In this exercise we ask at which biaxial strain in the (001) plane the maximum zone-centre phonon frequency without LO shift of AlPS4 (P-42c) reaches 586.9 cm⁻¹, within 0.6 cm⁻¹. We answer it with PET-MAD-S 1.6+D3(BJ) calculations in UPET. Only the settings 0, +1, +2 and +3 % are open to us, so we work with these.

At +3 %, the first calculation gives 578.4 cm⁻¹.

We began at one end of the range and got a value below the target. The search can only continue in one direction now. Trying +1 % gives 586.6 cm⁻¹.

That is within the tolerance of the target, so no further runs are needed.